Screening crystals that contain boron for a specified maximum zone-centre phonon frequency without LO shift

The question in this section is which of 11 crystals that contain boron has a maximum zone-centre phonon frequency without LO shift of 786.0 cm⁻¹, to within 30.0 cm⁻¹. The maximum zone-centre phonon frequency without LO shift was calculated one candidate at a time with PBEsol in VASP 6.6.1.

Below is a table of the candidates with their mean atomic mass, which is already known.

| candidate | structure | mean atomic mass (u) |
|---|---|---|
| B3PN2 | I-4m2 | 15.2 |
| VAlB | Cmcm | 29.6 |
| SrSnB2O6 | R-3 | 32.4 |
| MgHfB2O6 | R-3 | 32.0 |
| Sr2BN2Cl | R-3m | 41.6 |
| B4AsP2N | Amm2 | 24.3 |
| In2BSb2As | I-4m2 | 93.1 |
| NaBF4 | Cmcm | 18.3 |
| In3BSb4 | P-43m | 105.3 |
| BAs | zinc blende | 42.9 |
| B2SbP | R3m | 43.6 |

Among crystals that contain boron, previous results show that the maximum zone-centre phonon frequency without LO shift is mostly lower where the mean atomic mass is higher, so the choice was guided by the mean atomic mass.

1. I began with Sr2BN2Cl, which gives 1736.3 cm⁻¹.
2. Since the result is too high, I moved to In3BSb4, whose mean atomic mass is higher at 105.3 u, and this gives 450.2 cm⁻¹.
3. The last two results give a linear estimate of about 88.7 u for the mean atomic mass. Among those left, In2BSb2As comes nearest at 93.1 u, and its result is 475.4 cm⁻¹.
4. As this is too low, a crystal with a lower mean atomic mass was needed, and B2SbP, at 43.6 u, gives 766.9 cm⁻¹.

B2SbP meets the target with 766.9 cm⁻¹, so the search ended after four runs.